Searching crystals of space group P-6m2 for a wanted maximum zone-centre phonon frequency without LO shift

I am looking for a crystal among 15 crystals of space group P-6m2 whose maximum zone-centre phonon frequency without LO shift is 1243.43 cm⁻¹, within 30.00 cm⁻¹. Each candidate is calculated in turn with PET-MAD-S 1.6+D3(BJ) in UPET. The following table shows the mean nearest-neighbour distance of the candidates, as obtained in earlier calculations.

| candidate | mean nearest-neighbour distance (Å) |
|---|---|
| InSe | 2.643 |
| Y4As2S3 | 2.739 |
| GaSe | 2.448 |
| Al2SeS | 2.378 |
| GaInSeS | 2.497 |
| AlBSbN | 1.993 |
| MoSnS4 | 2.500 |
| Lu2BeP2S | 2.346 |
| GaBAsN | 1.886 |
| AlBN2 | 1.652 |
| AlSe | 2.446 |
| InS | 2.521 |
| WMoO4 | 2.033 |
| GaInTeSe | 2.596 |
| BaScGeH | 2.534 |

Among crystals of space group P-6m2, the mean nearest-neighbour distance and the maximum zone-centre phonon frequency without LO shift have mostly moved in opposite directions in earlier results: where the mean nearest-neighbour distance is larger, the maximum zone-centre phonon frequency without LO shift is usually lower. The search uses this as a guide. AlBSbN is calculated first and gives 947.27 cm⁻¹. The result is below the target. I turn to a crystal with a smaller mean nearest-neighbour distance, AlBN2 (1.652 Å), which gives 1255.38 cm⁻¹. That matches the target of 1243.43 cm⁻¹, and the search stops after two runs.